## Dependence of the band gap of Ta2O5 (Pbam) on share of Ta replaced by Nb

The question is which share of Ta replaced by Nb gives Ta2O5 (Pbam) a band gap of 2.85 eV, allowing 0.02 eV. It is settled by PBE calculations in Quantum ESPRESSO. Of all possible settings, only 0, 25, 50, 75 and 100 % are covered by calculations.

A first calculation at 0 % returns 3.00 eV. Too high a value at the very first setting, which lies at one end of the range, leaves settings on one side only. Of these, 50 % is tried next and gives 2.73 eV. On a straight line through the previous two results the target falls at about 28 %. Running at 25 %, the nearest setting, gives 2.84 eV. After three runs, the setting 25 % meets the target of 2.85 eV with a result of 2.84 eV.